I wanted the biaxial strain in the (0001) plane at which Al2AsP (R3m) has a mean nearest-neighbour distance of 2.4089 Å, to within 0.0010 Å. To find it, I ran r2SCAN in GPAW. I have 0, +1.5, +3 and +4.5 % to choose from when setting up runs, and nothing in between.

At +3 % the result is 2.4167 Å. The result so far is too high. Since stretching a crystal usually moves its atoms apart, I moved to 0 %, which gives 2.3962 Å. By a straight line through the two latest results the target lies at about +1.9 %. At +1.5 %, the closest available, I get 2.4088 Å. This meets the target of 2.4089 Å within the tolerance, and I stopped after three runs.